This search covers 14 crystals that contain germanium. The goal is a minimum direct gap of 1.40 eV, within 0.04 eV. Candidates are calculated one at a time with HSEsol in the unnamed plane-wave code. The atomic positions and cells had already been relaxed with rVV10.

The following table gives the known mean atomic mass of every candidate.

| candidate | structure | mean atomic mass (u) |
|---|---|---|
| PtGeSe2S2 | P2/m | 82 |
| GeSnSe2 | Pmc2_1 | 87 |
| ScGe2SbTe5 | P3m1 | 106 |
| In2Ge2O5 | P-3m1 | 51 |
| ScInGeS4 | R3m | 52 |
| Sc2Ge2Te5 | P-3m1 | 97 |
| MgGeO2 | P4/nmm | 32 |
| InGe2SbTe5 | P3m1 | 113 |
| Al2Ge2O5 | P-3m1 | 31 |
| GePbSe2 | P4mm | 109 |
| Ge2Sb2Te5 | P-3m1 | 114 |
| Sc2Ge2O5 | P-3m1 | 35 |
| GeSb2Te3Se | R3m | 111 |
| Ge4TeSeS2 | Pm | 70 |

The choice is guided by earlier results for crystals that contain germanium. In those, the mean atomic mass and the minimum direct gap mostly move in opposite directions. A higher mean atomic mass therefore points to a smaller minimum direct gap. The first calculation is for InGe2SbTe5. It gives 0.82 eV. The last result is too low. We therefore try GeSnSe2, whose mean atomic mass of 87 u is lower. This gives 1.39 eV. The tolerance is met. We have found the crystal we were looking for.